The question addressed here is at which pressure the density of Fe7NiPt8 (Cmmm) reaches 16.609 g/cm³, within 0.050 g/cm³, and calculations with VASP at the PBEsol level are used to answer it. Because runs can be performed only at 0, 4, 8 and 16 GPa, the discussion that follows is confined to these settings.

The search begins at 0 GPa, where the result is 15.651 g/cm³.

The result so far was too low, and since pressure raises the density, the next run used 8 GPa, which gave 16.155 g/cm³.

The last two results, joined by a straight line, point to a setting of about 15.2 GPa. The nearest one, 16 GPa, gives 16.603 g/cm³.

Since this meets the target of 16.609 g/cm³ within the tolerance, the search ended here, having required three runs in all.